Searching crystals of space group C2/m for a crystal with a wanted transverse speed of sound

Using UPET with PET-MAD-S 1.6, we calculate the transverse speed of sound of 14 crystals of space group C2/m, one at a time, until one reaches 3.05 km/s within 0.10 km/s.

The candidates and their known mean atomic mass are as follows.

| candidate | mean atomic mass (u) |
|---|---|
| BaW2Se6 | 108.8 |
| Li2LuBiS4 | 65.8 |
| Cd6Te2Se3S | 99.9 |
| Ta3V2C5 | 70.5 |
| Mg2ZnC3N6 | 19.5 |
| Pb5SeS4 | 124.3 |
| Mg3Te2Se | 67.8 |
| Hf2TiWO8 | 59.7 |
| Zn3CdF8 | 38.4 |
| Sc2Al3InN6 | 30.8 |
| YScN2 | 40.5 |
| BaW2S6 | 77.5 |
| Cd6Te3Se2S | 103.9 |
| ZrTaN2 | 75.0 |

For crystals of space group C2/m, earlier results suggest that the transverse speed of sound is mostly lower where the mean atomic mass is higher, and the search follows this trend.

Cd6Te3Se2S comes first, and its transverse speed of sound is 1.98 km/s. The result is below the target. Next is BaW2S6, with a lower mean atomic mass of 77.5 u, giving 1.95 km/s. The result for BaW2S6 moved away from the target, against the rule of thumb, so the mean atomic mass is not all that counts. We continue the search. Since the value falls short, we try Hf2TiWO8, whose mean atomic mass is lower at 59.7 u. It gives 3.06 km/s. This is the crystal we were after, which completes the search.